For Ga6AsP5 (Pmm2), we vary the biaxial strain in the (100) plane until the band gap matches 1.73 eV within 0.03 eV. All runs use GLLB-SC in GPAW. The geometries stem from an earlier relaxation at the PBE level. The available settings are limited to -0.8, 0, +0.8 and +1.6 %.

Our starting point is 0 %, with a result of 2.17 eV. This is too high, and a single run does not show which way to go, so we add a run at +0.8 %. It gives 1.96 eV. The last two runs define a straight line that meets the target at about +1.68 %. We therefore calculate at +1.6 %, the nearest option, which gives 1.74 eV. This satisfies the tolerance, and the search concludes.

The table that follows gives each run described above, in chronological order.

<table>
<tr><th>strain (%)</th><th>band gap (eV)</th></tr>
<tr><td>0</td><td>2.17</td></tr>
<tr><td>0.8</td><td>1.96</td></tr>
<tr><td>1.6</td><td>1.74</td></tr>
</table>